For Al2In2Sb3As (Pmm2), the aim was to find the biaxial strain in the (100) plane at which the volume per atom came to 29.9 Å³, to within 0.1 Å³. This was done by calculations with PBEsol, using VASP. Only the settings -1.6, -0.8, 0, +0.8 and +1.6 % were open to calculation.

At 0 %, the first calculation yielded 30.1 Å³.

So far the result had been too high. It is known that stretching a crystal usually gives it more volume. The search therefore moved to -0.8 %, and this gave 29.8 Å³.

With this value inside the tolerance, the search was complete after two runs.

Exactly 29.9 Å³ would have required a setting of about -0.533 %, as interpolated between the runs.